This search seeks the share of Se replaced by S at which the lattice parameter a of Ti5Se4 (I4/m) equals 9.523 Å within 0.010 Å, computed with PBEsol in VASP. The accessible settings are restricted to 0, 25, 75 and 100 %.

At 100 %, the result is 9.298 Å. Since the first run used an end setting and fell short, the remaining candidates lie on one side only. The next run, at 75 %, gives 9.368 Å. The linear estimate is about 20 %. Its nearest available setting, 25 %, returns 9.517 Å. With this result within tolerance, the search for 9.523 Å ends.